# Finding the strain along [001] under uniaxial stress at which Cd2Sn2Te3Se (Pmm2) reaches a target volume per atom

Goal: find the strain along [001] under uniaxial stress that gives Cd2Sn2Te3Se (Pmm2) a volume per atom of 28.734 Å³, to within 0.030 Å³. Method: rev-vdW-DF2 in VASP. The setting is limited to a fixed set. It can take -2.4, -1.2, 0, +1.2 and +2.4 %, and nothing in between.

At −2.4 %, the first run gives 28.597 Å³.

We try −1.2 % next, because the value is too low and stretching a crystal usually gives it more volume. The run gives 28.754 Å³.

The result lies within the tolerance, so the search is over.

Interpolated between runs: 28.734 Å³ at about −1.35 %.